We search 10 crystals of two elements for a mean nearest-neighbour distance of 2.7034 Å, within 0.0200 Å, running PET-MAD-S 1.6 in UPET 0.3.1 for one candidate at a time. The mean atomic mass of each candidate is already known and listed below:

| candidate | structure | mean atomic mass (u) |
|---|---|---|
| Nb5P6 | P6_3/mcm | 59.12 |
| AgF | rock salt | 63.43 |
| TiTa | WC type | 114.41 |
| ZnAl | P4/mmm | 46.18 |
| IrRu | C2/m | 146.64 |
| NbW3 | Cmmm | 161.11 |
| LiH | rock salt | 3.97 |
| BaPb2 | Pnma | 183.91 |
| Nb3Al | Fm-3m | 76.43 |
| VW | I4_1/amd | 117.39 |

For crystals of two elements, earlier results show that the mean nearest-neighbour distance is mostly larger where the mean atomic mass is higher. We let this guide the search.

1. First up is AgF, which gives 2.4619 Å.
2. Because the result is too low, TiTa is calculated next. Its mean atomic mass of 114.41 u is higher, and it yields 2.9263 Å.
3. A linear estimate based on the last two results gives a mean atomic mass of about 89.94 u. The closest remaining candidate, Nb3Al with 76.43 u, gives 2.8310 Å.

The search ends here without a match. Going by the results so far and the rule that guided the search, the crystal we want should have a mean atomic mass between 63.43 u and 76.43 u, but none of the untried candidates falls in that range. The closest result came from Nb3Al, at 2.8310 Å.